For LiFeF3 (Cmc2_1), we are looking for the biaxial strain in the (001) plane that gives a mean nearest-neighbour distance of 1.910 Å within 0.001 Å. Each run is an LDA calculation in VASP 6.6.1. The available settings are -1.2, 0, +1.2 and +2.4 %, and nothing in between can be run.

At 0 %, the starting point, the result is 1.914 Å. Our current value is too high, and stretching a crystal usually moves its atoms apart. That tells us which side to search, so the next setting was -1.2 %, giving 1.910 Å. That is within the tolerance, so the search ends here after two runs.